# Search among crystals of space group P-1 for a target formation energy

Which of 9 crystals of space group P-1 has a formation energy of -2.618 eV/atom, within 0.070 eV/atom? The formation energy is calculated for one candidate at a time with PBEsol in SIESTA.

The volume per atom of each candidate is known from previous calculations:

| candidate | volume per atom (Å³) |
|---|---|
| CaC2 | 15.4 |
| WMoO6 | 13.1 |
| Zn2NiCuS8 | 15.8 |
| MgMoH2O5 | 11.8 |
| ZnSn3O4 | 17.4 |
| BeGaAgS3 | 19.5 |
| HfSi2SnO8 | 10.0 |
| MgWH2O5 | 11.9 |
| HfSiSn2O8 | 10.3 |

For crystals of space group P-1, previous results link a larger volume per atom to a higher formation energy in most cases, which informs the next choice.

For WMoO6, the first candidate, the formation energy comes out as -2.135 eV/atom. The result exceeds the target. Next is a crystal with a smaller volume per atom, MgWH2O5 (11.9 Å³), which gives -2.035 eV/atom. Against expectation, MgWH2O5 moved the result away from the target. The volume per atom is a rough guide only. To bring the value down, HfSi2SnO8 is taken next, with a smaller volume per atom of 10.0 Å³. It gives -2.612 eV/atom. This is the crystal sought, and the search ends.